At what biaxial strain in the (0001) plane does the mean nearest-neighbour distance of SiGe3 (P3m1) come to 2.416 Å, within 0.003 Å? To find out, calculations were run with PBEsol in Quantum ESPRESSO. Calculations are available only at the settings -4.5, -3, -1.5 and 0 %.

The search begins at -3 %, where the result is 2.375 Å.

It is established that stretching a crystal usually moves its atoms apart. Since the value so far is too low, the search moved to 0 %, where the calculation gave 2.416 Å. This is close enough to the target of 2.416 Å, and the search stops.